At which shear strain ε_xz would the energy above the undeformed crystal of HfB2 (P6/mmm) come to 6.6 meV/atom, within 0.6 meV/atom? This was determined by PBE calculations in the unnamed plane-wave code. Calculations could be carried out only at +0.29, +0.57, +0.86, +1.14, +1.43, +1.71 and +2 %.

The search began at +0.29 %, which gave 0.3 meV/atom. Because the energy rises as the crystal is deformed further, a result that was too low indicated which side to search next. The workflow ran +1.14 % and obtained 4.2 meV/atom. The direction was right but the distance too short, so +1.43 % was tried next and gave 6.6 meV/atom. With the result within the tolerance around the target of 6.6 meV/atom, the search was complete after three runs.